Search among crystals that contain gallium for a specified formation energy

The aim of this search is to identify, among 14 crystals that contain gallium, one whose formation energy equals -1.80 eV/atom to within 0.08 eV/atom. Each candidate was calculated individually with SevenNet 0.13.0 at the SevenNet-l3i5 level.

Earlier calculations provide the mean nearest-neighbour distance for every candidate. These values are collected in the following table.

| candidate | mean nearest-neighbour distance (Å) |
|---|---|
| AlGaSnO5 (P2/m) | 1.913 |
| ScAl2Ga2N5 (R3m) | 1.950 |
| Al3Ga2 (C2/m) | 2.803 |
| MgGa2O4 (Imma) | 1.933 |
| YScGa4N6 (Cm) | 2.003 |
| Ga2In3Sb3As2 (Cm) | 2.650 |
| Ga2O3 (C2/m) | 1.887 |
| LiGaO2 (P3m1) | 1.855 |
| GaNiCuPt (F-43m) | 2.582 |
| GaInCdSe4 (I-4) | 2.518 |
| GaMo4Se8 (F-43m) | 2.469 |
| Ga7Pd3 (Im-3m) | 2.612 |
| GaCuS2 (P3m1) | 2.256 |
| Al3Ga2InSb6 (Cm) | 2.705 |

Earlier results for crystals that contain gallium show that those with a larger mean nearest-neighbour distance mostly have a higher formation energy, and this trend was used to guide the choice of candidates. The first calculation, for ScAl2Ga2N5, yields a formation energy of -1.06 eV/atom. This is too high, so a crystal with a smaller mean nearest-neighbour distance was chosen next: LiGaO2, with a mean nearest-neighbour distance of 1.855 Å. It gives -1.85 eV/atom. This crystal meets the requirement, and no further candidates were examined.